# Exercise: finding a wanted density of states near the Fermi level among crystals of space group R-3m that contain palladium

The task is to find, among 8 crystals of space group R-3m that contain palladium, a crystal with a density of states near the Fermi level of 1.199 states/eV per atom, within 0.050 states/eV per atom. The density of states near the Fermi level is computed for one candidate after another, using PBE in SIESTA. The crystal structures were relaxed beforehand with PBEsol. The table below gives the known mean atomic mass of every candidate.

```
candidate   mean atomic mass (u)
FePd                       81.13
Li2MgMnPd4                 64.85
NiPdSi4                    46.24
Ni2PdPt                   104.72
Co2Ni2Pd                   68.33
LaPd2Si                    94.96
CoPd                       82.68
NiPd                       82.56
```

We can use a trend found in earlier results for crystals of space group R-3m that contain palladium. In these crystals, the density of states near the Fermi level is mostly higher where the mean atomic mass is higher. That guides our choice.

We start with NiPd. The calculation gives 1.549 states/eV per atom.

That value is too high. A lower mean atomic mass should help, so we try Co2Ni2Pd (68.33 u). The result is 1.210 states/eV per atom.

This lies within the tolerance. The search therefore stops at this crystal.